This search looks for an electron affinity of 3.620 eV, within 0.050 eV, among 13 films that contain aluminium. Each candidate is calculated in turn with r2SCAN in GPAW. Earlier calculations give the band gap of each candidate, as listed below.

\begin{tabular}{lrrr}
\hline
candidate & crystal structure & film & band gap (eV) \\
\hline
Al3SbAs2(110) & – & 12 Å, Sb at the surface & 0.7 \\
AlB2N3(010) & Cc & 4.0 Å & 3.0 \\
Al6SbAs3P2(010) & Cm & 18.2 Å & 1.7 \\
Al5AsP4(100) & Imm2 & 3.9 Å & 2.6 \\
YAlO3(11-20) & R-3c & 8.0 Å & 4.6 \\
Al2GaBi3(010) & Imm2 & 13.5 Å & 0.3 \\
AlIn2Sb3(11-20) & P3m1 & 4.5 Å & 1.5 \\
Al2InSb3(010) & Imm2 & 20.2 Å & 0.9 \\
Al2In2BP5(010) & Cm & 3.8 Å & 2.1 \\
AlIn2SbAs2(100) & Imm2 & 8.5 Å & 1.3 \\
Al2AsN(010) & Cm & 3.6 Å & 2.7 \\
AlGaInAs3(10-10) & P6\_3mc & 7.1 Å & 1.3 \\
InAlN2(11-20) & P3m1 & 8.3 Å & 1.1 \\
\hline
\end{tabular}

In earlier results for films that contain aluminium, a larger band gap usually accompanies a smaller electron affinity. Candidates are chosen with this in mind.

1. The first candidate is Al2AsN(010). Its electron affinity comes out as 3.049 eV.
2. The result undershoots. A smaller band gap should help, so we take Al6SbAs3P2(010) (1.7 eV). It returns 3.682 eV.
3. This exceeds the target. The next candidate has a larger band gap. We choose Al2In2BP5(010), with 2.1 eV, which yields 3.747 eV.
4. Al2In2BP5(010) does not follow the trend. Its result moves away from the target, so the band gap is not the sole guide. The search goes on. Since the value is above the target, we try Al5AsP4(100), with a larger band gap of 2.6 eV. This gives 3.626 eV.

This crystal is therefore the one sought, and the search ends.